## Selection by transverse speed of sound within crystals of four elements

A search was undertaken among 11 crystals of four elements for a transverse speed of sound of 2.04 km/s, within 0.10 km/s. Candidates are treated individually, with MACE-MPA-0 in MACE 0.3.16. The search can draw on the mean atomic mass, which is known for each candidate and listed below.

<table>
<tr><th>candidate</th><th>structure</th><th>mean atomic mass (u)</th></tr>
<tr><td>Zr2Hf3CN4</td><td>Immm</td><td>78.60</td></tr>
<tr><td>MnAlFeAu</td><td>F-43m</td><td>83.68</td></tr>
<tr><td>Si2Ge3Pb2C</td><td>Pmm2</td><td>87.56</td></tr>
<tr><td>Sc2AlGa3N6</td><td>Pm</td><td>34.18</td></tr>
<tr><td>MnMoAsP</td><td>P3m1</td><td>64.20</td></tr>
<tr><td>Ga2Cu2Te3S</td><td>Pc</td><td>85.17</td></tr>
<tr><td>ZrHfNi4Si4</td><td>Cmmm</td><td>61.68</td></tr>
<tr><td>FeNiPdIr</td><td>Pmmm</td><td>103.29</td></tr>
<tr><td>TaReTe2S2</td><td>Imm2</td><td>114.41</td></tr>
<tr><td>Zr3Ti3CrN7</td><td>Cm</td><td>40.52</td></tr>
<tr><td>Al2GaAsP2</td><td>Cm</td><td>43.43</td></tr>
</table>

Within crystals of four elements, earlier results suggest that the transverse speed of sound is mostly lower where the mean atomic mass is higher. The candidates are chosen with this in mind.

The first candidate is ZrHfNi4Si4, whose transverse speed of sound comes out as 3.26 km/s. Since the value exceeds the target, the next candidate was chosen with a higher mean atomic mass. This is Si2Ge3Pb2C, at 87.56 u, and the result was 1.16 km/s. Joining the last two results by a straight line gives a mean atomic mass of about 76.72 u for the target. Among those left, Zr2Hf3CN4 (78.60 u) is nearest, and its result was 3.81 km/s. A straight line through the last two results places the target at a mean atomic mass of about 84.58 u. Of the remaining candidates, Ga2Cu2Te3S comes nearest, at 85.17 u, and it gave 2.02 km/s. This identifies the crystal sought, and no further candidates need to be examined.